**Finding the biaxial strain in the (10-10) plane at which Mg2Ge2N3Cl3 (R3) reaches a given minimum direct gap**

Calculations with mBJ in VASP 6.6.1 are used to find a biaxial strain in the (10-10) plane for Mg2Ge2N3Cl3 (R3). At that setting, the minimum direct gap should equal 2.901 eV within 0.010 eV. A prior relaxation with PBEsol provided the crystal structures. Calculations are available only at the following settings: 0, +1.2, +2.4 and +3.6 %.

The first setting is +3.6 %. It gives 2.865 eV. The value from the first run is too low. That run used the outermost setting, so nothing lies further in that direction. We therefore turn to +1.2 %, and obtain 2.925 eV. Drawing a straight line through the last two points, we expect the target near +2.2 %. The run at +2.4 %, the nearest setting, gives 2.869 eV. Neither +1.2 % nor +2.4 % gives a result within the tolerance, although the target of 2.901 eV lies between them. No other setting lies in between. The closest result is 2.925 eV, from +1.2 %. A straight line between the two points meets the target near +1.7 %.